Search over strain along [100] under uniaxial stress for a target transverse strain in CaCu2O3 (Pmmn)

This report covers a search for the strain along [100] under uniaxial stress that gives CaCu2O3 (Pmmn) a transverse strain of 0.5 % within 0.1 %, based on PET-OMAD-S calculations in UPET 0.3.1. The search is confined to -3, -1.5, +1.5 and +3 %, since runs are possible at these settings only.

The initial calculation is made at +3 % and returns -1.1 %. Status: the value is too low. It is known that a crystal that is stretched in one direction usually shrinks across it. Setting +1.5 % lies on the side this indicates, and its result is -0.5 %.

A straight line through the two latest points meets the target near -1.0 %, so -1.5 % is chosen. Result: 0.5 %. That meets the target of 0.5 % within the set tolerance, so no further runs are needed.

All runs from this section are given below in order of execution.

| strain (%) | transverse strain (%) |
|---|---|
| 3 | -1.1 |
| 1.5 | -0.5 |
| -1.5 | 0.5 |